Which of these 13 crystals that contain magnesium has a density of 6.99 g/cm³, within 0.20 g/cm³? We'll check them one by one, using r2SCAN in VASP 6.6.1. What we know going in is the mean atomic mass of every candidate:

| candidate | structure | mean atomic mass (u) |
|---|---|---|
| PrMg2 | I4_1/amd | 63.17 |
| Mg3ZnCd2O6 | Pm | 38.26 |
| Mg5TeSeS3 | Cm | 42.43 |
| CaMg2PN | P4/mmm | 26.73 |
| MgTaN2 | P4/mmm | 58.32 |
| MgPbSe2 | P6_3mc | 97.36 |
| MgHg2O3 | P-3m1 | 78.91 |
| Mg2ZnCdSe4 | P4/mmm | 67.79 |
| MgGa2O4 | spinel | 32.54 |
| BaMg3Nb2Al2O12 | I4mm | 32.10 |
| MgNi2Te3 | P6_322 | 87.42 |
| MgPb2TeSe2 | P-3m1 | 120.71 |
| MgAs4 | P2_1/c | 64.80 |

Earlier results on crystals that contain magnesium tell us something. Mean atomic masses and densities mostly rise together there. A higher mean atomic mass points to a higher density. That guides the search.

The first run is Mg2ZnCdSe4, and it gives 5.40 g/cm³.

Below target. Next is MgNi2Te3, whose mean atomic mass is higher, at 87.42 u. We get 6.96 g/cm³.

Good. This is the crystal we wanted.